Search over pressure for Mg2ScPO2 (I4/mmm). Goal: lattice parameter a = 3.77 Å within 0.01 Å. Runs: PBEsol, VASP 6.6.1. Runs are available only at 0, 4, 8 and 16 GPa.

The first calculation, at 0 GPa, gives 3.84 Å. Because pressure usually shortens the lattice parameters, a value that is too high calls for a step toward 4 GPa. Run at 4 GPa: 3.81 Å. From a linear fit to the last two runs, target near 9.3 GPa. Closest setting 8 GPa gives 3.78 Å. This is within the tolerance around the target of 3.77 Å, so the search ends here after three runs.